Find one of 12 crystals of space group Pm-3m whose density is 9.291 g/cm³, within 0.300 g/cm³. You compute the candidates one after another using PBE+D3(BJ) in VASP.

Here is the known mean atomic mass of each candidate.

| candidate | mean atomic mass (u) |
|---|---|
| Sb | 122 |
| HCl4 | 29 |
| Ga | 70 |
| Li | 7 |
| LaB6 | 29 |
| Li3BrO | 23 |
| Cl | 35 |
| Na3HSe | 30 |
| Li3TeH | 30 |
| Si | 28 |
| Ag | 108 |
| Mo | 96 |

Among crystals of space group Pm-3m, those with a higher mean atomic mass mostly have a higher density in earlier results, and this guides our choice. For LaB6, the first candidate, you obtain 4.829 g/cm³. Since the value falls short of the target, Mo comes next, with a higher mean atomic mass of 96 u. It gives 9.512 g/cm³. The value is close enough to 9.291 g/cm³, so this crystal is the answer.